The question is at which biaxial strain in the (100) plane the density of IrWO4 (Cmmm) reaches 11.070 g/cm³, within 0.020 g/cm³. I answered it with calculations using PBEsol in VASP. The available runs are at -1, -0.5, 0, +0.5 and +1 %, and computing at any other setting was not possible.

A first run at -0.5 % yields 11.161 g/cm³. Here the physics helps: stretching a crystal usually lowers its density. With the current value too high, the search moves to 0 %, giving 11.079 g/cm³. That matches 11.070 g/cm³ within tolerance, so the search is done.